## Adjusting strain along [11-20] under uniaxial stress to reach a chosen band gap in AlN (wurtzite)

Goal for AlN (wurtzite): find the strain along [11-20] under uniaxial stress that gives a band gap of 4.340 eV, to within 0.009 eV. Runs are done in CP2K at the PBE+D3 level. We can set up runs at -0.75, 0, +0.75 and +1.5 % and at no other setting.

Run 1, at +0.75 %, yields 4.395 eV. The value is above the target. To learn the direction, -0.75 % is tried next and gives 4.508 eV. A straight line through the last two runs reaches the target at about +1.48 %. The nearest available setting is +1.5 %, which gives 4.337 eV. That is within the tolerance of the target, so the search stops here.